**Selecting among crystals that contain titanium by mean nearest-neighbour distance**

Target: a mean nearest-neighbour distance of 2.49 Å, within 0.03 Å, among 11 crystals that contain titanium. Each candidate is calculated with LDA in CP2K 2026.2, one after the other. The known mean atomic mass of the candidates is as follows.

| candidate | mean atomic mass (u) |
|---|---|
| TiCu (WC type) | 55.7 |
| TiSiSe2 (Pmm2) | 58.5 |
| TiGaSb (Fdd2) | 79.8 |
| Ti3SnSe8 (P-3m1) | 74.5 |
| TiSb (NiAs type) | 84.8 |
| TiSiC2 (P3m1) | 25.0 |
| ZrTiPb2O6 (I4mm) | 64.9 |
| Ti3MoSi4 (Pmmm) | 44.0 |
| TiTe2 (CdI2 type) | 101.0 |
| TiCoSb (half-Heusler) | 76.2 |
| La2TiZnO6 (R-3) | 48.7 |

Among crystals that contain titanium, a higher mean atomic mass mostly goes with a larger mean nearest-neighbour distance, according to earlier results. This guides the choice of candidates.

The first candidate is TiTe2, with a mean nearest-neighbour distance of 2.73 Å.

Too high. The next candidate, TiSb, has a lower mean atomic mass of 84.8 u and gives 2.75 Å.

The rule of thumb fails for TiSb, whose result is further from the target. Other factors besides mean atomic mass play a part, and the search continues. Since the value is above the target, a crystal with a lower mean atomic mass is chosen next. This is ZrTiPb2O6, at 64.9 u, and it gives 2.03 Å.

The last two results define a straight line that meets the target at a mean atomic mass of about 77.6 u. The nearest remaining candidate, TiCoSb at 76.2 u, yields 2.50 Å.

This crystal meets the target of 2.49 Å, found after four runs.